This section determines the share of Ni replaced by Pt at which the lattice parameter b of CoNiB (Fmmm) reaches 7.26 Å, within 0.01 Å. The answer is obtained from PET-OMat-S calculations in UPET 0.3.1. The available runs are restricted to the settings 0, 25, 50 and 75 %.

The first run, at 0 %, gives 7.01 Å. Because the initial run was made at the extreme setting and its value was too low, the search could continue in one direction only. At 50 % the value is 7.19 Å.

A linear estimate from the last two runs places the target near 69 %. The closest setting available, 75 %, yields 7.27 Å. This lies within the tolerance, and the search is complete after three runs.